The aim is to find the share of Pd replaced by Ru at which Pd (fcc) has a transverse speed of sound of 3.08 km/s, within 0.07 km/s. Each run is a PBEsol calculation in VASP. The available settings are 0, 25, 50, 75 and 100 %, and runs at any other setting are not possible.

The search begins at 50 %, which gives 3.21 km/s. This is above the target. One run does not show which way to go, so a second run is made at 75 %. It gives 3.77 km/s. That moved away from the target. The next run is on the other side, at 25 %, and gives 2.84 km/s. Between the neighbouring settings 25 % and 50 % the result passes through 3.08 km/s, yet neither is within tolerance. The nearer of the two is 50 %, giving 3.21 km/s. The linear estimate for the target is about 41 %.

The following table gives all runs in the order in which they were carried out.

\begin{tabular}{lr}
\hline
share replaced (\%) & transverse speed of sound (km/s) \\
\hline
50 & 3.21 \\
75 & 3.77 \\
25 & 2.84 \\
\hline
\end{tabular}